### Finding the biaxial strain in the (0001) plane that gives NiO2 (P-3m1) a chosen density

The biaxial strain in the (0001) plane is adjusted until the density of NiO2 (P-3m1) lies within 0.008 g/cm³ of 5.151 g/cm³. Each run uses r2SCAN+rVV10 as implemented in the unnamed code. The search is restricted to -1.5, -0.75, 0, +0.75 and +1.5 %, since runs are possible at these settings alone.

At 0 %, the result is 5.222 g/cm³.
It is known that stretching a crystal usually lowers its density. With the current value too high, this fixes the side on which the next setting lies. The run at +1.5 % gave 5.148 g/cm³.
With this result, the target of 5.151 g/cm³ is met within the tolerance. The search is complete.